# HfSeS (R3m): setting the density by strain along [1-100] under uniaxial stress

Calculations in UPET 0.3.1 with PET-MAD-S 1.6 are used here. They should find the strain along [1-100] under uniaxial stress at which HfSeS (R3m) reaches a density of 6.481 g/cm³, within 0.006 g/cm³. For this search, the available settings are -1, 0, +1 and +2 %. Values in between cannot be calculated.

At 0 %, the first run gives 6.552 g/cm³.
We know that stretching a crystal usually lowers its density. The current value is too high. This points to +1 % as the next setting. The result is 6.518 g/cm³.
By a straight line through the last two points, the target lies at about +2.1 %. The run at +2 %, the nearest setting, gives 6.481 g/cm³.
This is within the tolerance. The search ends.